# Crystals of two elements screened for a target effective hole mass

Target: effective hole mass of 0.27 mₑ, within 0.05 mₑ, among 10 crystals of two elements. Method GLLB-SC, program GPAW 26.7.0, one candidate per run. Prior to these calculations, all structures had been relaxed with PBE.

Values of minimum direct gap for the candidates are known from earlier calculations and are given in the following table.

```
candidate    structure  minimum direct gap (eV)
SnC           wurtzite                     1.19
AlP        zinc blende                     4.61
LiC               Immm                     5.97
SiO2            rutile                     8.23
GaN           wurtzite                     2.90
B6Sb              R-3m                     3.20
AgCl         rock salt                     4.16
Al2O3             R-3c                     9.24
AlN        zinc blende                     6.22
AlAs       zinc blende                     3.13
```

Earlier results for crystals of two elements show that those with a larger minimum direct gap mostly have a larger effective hole mass. This trend, which holds for crystals of two elements, was used to guide the choice. Starting with AlP, an effective hole mass of 0.39 mₑ is obtained. This is too high, so a crystal with a smaller minimum direct gap is taken next: B6Sb, with 3.20 eV. It gives 0.51 mₑ. The result for B6Sb moved away from the target, against the rule of thumb. The minimum direct gap is therefore not all that counts. The search is continued. To bring the value down, AlAs is calculated (minimum direct gap 3.13 eV, smaller): 0.28 mₑ. This crystal is the one sought, and the search ends here.